At which pressure does the lattice parameter c of HfWMo2N4 (P3m1) reach 11.4602 Å, within 0.0040 Å? Calculations with r2SCAN in VASP can answer this. Runs were possible at a fixed set of settings only. These were 0, 2.5, 5, 7.5 and 10 GPa.

At 5 GPa, the calculation gives 11.4807 Å. The current value is too high. Here the physics helps, since pressure usually shortens the lattice parameters. The next setting is therefore 10 GPa. It gives 11.4451 Å.

Draw a straight line through the last two points. It reaches the target near 7.9 GPa. At 7.5 GPa, the nearest option, the result is 11.4628 Å. The target is reached, and the search ends after three runs.

Below is a list of every run, from first to last.

```
pressure (GPa)	c (Å)
5	11.4807
10	11.4451
7.5	11.4628
```